Goal: find the pressure that gives Ge4Te3Se (Pm) a lattice parameter a of 4.115 Å, to within 0.008 Å. Method: PBEsol in GPAW 26.7.0. Only 0, 2, 4 and 6 GPa can be used as settings.

At 0 GPa, the first run gives 4.186 Å. We try 4 GPa next, because the value is too high and pressure usually shortens the lattice parameters. The run gives 4.059 Å.

The linear estimate from the last two runs is about 2.2 GPa. We take 2 GPa, the closest available setting. The result is 4.114 Å. Close enough. The search stops after three runs.

Below are all the runs from above. They appear in the order in which they were made.

| pressure (GPa) | a (Å) |
|---|---|
| 0 | 4.186 |
| 4 | 4.059 |
| 2 | 4.114 |